Among 13 crystals that contain aluminium, one with a band gap of 0.674 eV is sought. The tolerance is 0.100 eV. Candidates are calculated one after another with PBE+D3(BJ) in GPAW 26.7.0.

The mean nearest-neighbour distance of each candidate is known from earlier calculations. The table lists these values.

| candidate | mean nearest-neighbour distance (Å) |
|---|---|
| LiAlI4 (Pban) | 2.60 |
| Al8Te4Se3S (P3m1) | 2.53 |
| Al2SeS (P6_3mc) | 2.38 |
| VAlSe4 (P2/m) | 2.49 |
| AlInSeS (Pm) | 2.48 |
| AlCuCl4 (P-42c) | 2.19 |
| AlN (wurtzite) | 1.89 |
| AlGaIn2O6 (R3) | 1.99 |
| Al2SeS2 (P-3m1) | 2.27 |
| TaAlSe4 (P-6m2) | 2.58 |
| AlGaTeSe (Pm) | 2.52 |
| AlGa2InS4 (P3m1) | 2.39 |
| LaAlO3 (cubic perovskite) | 2.05 |

Within crystals that contain aluminium, the band gap is mostly smaller where the mean nearest-neighbour distance is larger. This rule from earlier results directs the search. Candidate 1 is AlN, with a band gap of 4.178 eV. The value is above the target. The next candidate should have a larger mean nearest-neighbour distance. AlGaTeSe has 2.52 Å, and it gives 0.623 eV. This is within the tolerance. This crystal is the one sought.